This section identifies a crystal among 12 crystals of space group P3m1 whose lattice thermal conductivity at 300 K equals 18 W/(m K) within 2 W/(m K). Each candidate is calculated in turn with PET-OMat-S in UPET. We list the Debye temperature of all candidates, taken from earlier calculations, in the table below.

| candidate | elastic Debye temperature (K) |
|---|---|
| AlGa2SbAs2 | 299.1 |
| Mg2ZnCdTe4 | 180.9 |
| Al3GaIn2N6 | 587.9 |
| ScAlN2 | 620.2 |
| Al4AsP3 | 486.0 |
| ZnCd5Te4Se2 | 171.6 |
| Mg2ZnCdO4 | 410.0 |
| Zn3Te2S | 242.2 |
| MgCdSeS | 232.3 |
| Mg2ZnCdS4 | 298.6 |
| In6SbP5 | 256.4 |
| Al3GaIn2P6 | 397.1 |

Earlier results for crystals of space group P3m1 show that those with a higher Debye temperature mostly have a higher lattice thermal conductivity at 300 K, and this guides the choice of candidates. Our first calculation, for In6SbP5, gives 9 W/(m K). A higher Debye temperature should raise the result, so we calculate AlGa2SbAs2, with 299.1 K, and find 17 W/(m K). This makes it the crystal sought, and the search stops here.